Among 10 crystals that contain magnesium, we look for one whose shear modulus equals 57.6 GPa within 3.0 GPa. VASP calculates the shear modulus at the PBEsol level for one candidate at a time. Earlier calculations supply the mean nearest-neighbour distance for every candidate. The table collects these values.

```
candidate                  mean nearest-neighbour distance (Å)
MgZnCdO3 (P2_1/m)                                        2.139
Mg3Ag2Se4 (P-43m)                                        2.621
MgZn2Cd3S6 (P3m1)                                        2.410
MgFe3O4 (Pm-3m)                                          2.122
Mg2RuH6 (Fm-3m)                                          1.819
MgAl2O4 (R3m)                                            1.868
BaMg2Tl (Heusler)                                        3.304
Mg3PCl3 (Pm-3m)                                          2.594
MgTiO3 (cubic perovskite)                                2.058
Rb2MgC2O6 (R-3m)                                         1.647
```

Within crystals that contain magnesium, a larger mean nearest-neighbour distance mostly means a lower shear modulus, as earlier results show. This trend steers the selection.

1. The first candidate is BaMg2Tl, with a shear modulus of 12.9 GPa.
2. To raise the value, we pick a crystal with a smaller mean nearest-neighbour distance, Mg3PCl3 at 2.594 Å. It gives 37.6 GPa.
3. The straight line through the two latest results hits the target near a mean nearest-neighbour distance of 2.019 Å. MgTiO3, at 2.058 Å, is the nearest remaining choice and returns 91.6 GPa.
4. A straight line through the last two results puts the target at a mean nearest-neighbour distance of about 2.395 Å. The closest remaining candidate is MgZn2Cd3S6, at 2.410 Å, and it gives 20.8 GPa.
5. A linear estimate places the target at about 2.227 Å in mean nearest-neighbour distance, so we run MgZnCdO3, whose mean nearest-neighbour distance of 2.139 Å is nearest. The result is 60.2 GPa.

That result matches the target within the tolerance, and this crystal is the one the search looks for.